Calculations with r2SCAN in the unnamed code determine the pressure at which MgZnO2 (C2/m) has a lattice parameter b of 2.979 Å, to within 0.003 Å. Runs are available only at 0, 2.5, 5, 7.5 and 10 GPa.

The search begins at 0 GPa, with a result of 2.999 Å.

Current result: too high. Because pressure usually shortens the lattice parameters, the search moves to 2.5 GPa. Result: 2.985 Å.

The value moved toward the target without reaching it, so the next run goes further, to 5 GPa. It gives 2.972 Å.

The search ends without a match. Settings 2.5 GPa and 5 GPa are adjacent and bracket the target of 2.979 Å. Neither result is within tolerance. Closest: 2.5 GPa, with 2.985 Å. A straight line between them gives about 3.7 GPa.

All runs described above are listed below in the order performed.

```
pressure (GPa)	b (Å)
0	2.999
2.5	2.985
5	2.972
```